**Finding the share of In replaced by Ga that gives InP (zinc blende) the wanted Debye temperature**

The task was to determine the share of In replaced by Ga that brings the Debye temperature of InP (zinc blende) to 433.3 K within 7.0 K. I used PBE in VASP 6.6.1 for this. The calculations can only be carried out at 0, 25, 50, 75 and 100 %, so the answer is limited to these settings.

The calculation at 75 %, the first of the series, gave 382.3 K. Since the value was too low and the direction was not yet known, I made a second run at 100 %, obtaining 431.6 K. As this is within the tolerance, no further runs were needed. The search took two runs in total.